Strain along [010] under uniaxial stress as a route to a target volume per atom in Sc2AlGaO6 (Cm)

Calculations with PBEsol in the unnamed plane-wave code are used to find at which strain along [010] under uniaxial stress the volume per atom of Sc2AlGaO6 (Cm) comes to 10.906 Å³, within 0.010 Å³. Runs could be performed at -3, -2, -1 and 0 % and at no other settings.

A first calculation at -1 % gives 10.835 Å³. The value so far was too low. Since stretching a crystal usually gives it more volume, the next run moved to 0 %, which gave 10.899 Å³. The result falls within the tolerance, which concluded the search.